# A wanted volume per atom for Si (P6_3/mmc), reached by changing the pressure

At which pressure does the volume per atom of Si (P6_3/mmc) come to 18.452 Å³? The tolerance is 0.080 Å³. Runs are done with EDIP in LAMMPS 22 Jul 2025. The choice is limited to 0, 2, 4 and 8 GPa. Runs at other settings are not possible.

Starting point: 0 GPa. Result: 20.018 Å³. The result is too high. From physics, pressure lowers the volume per atom. That points to 4 GPa as the next setting. 4 GPa gives 19.242 Å³. By a straight line through the last two results, the target lies near 8.1 GPa. 8 GPa is the closest setting available. It yields 18.506 Å³. The value is within the tolerance. The target was 18.452 Å³. Runs made: three runs.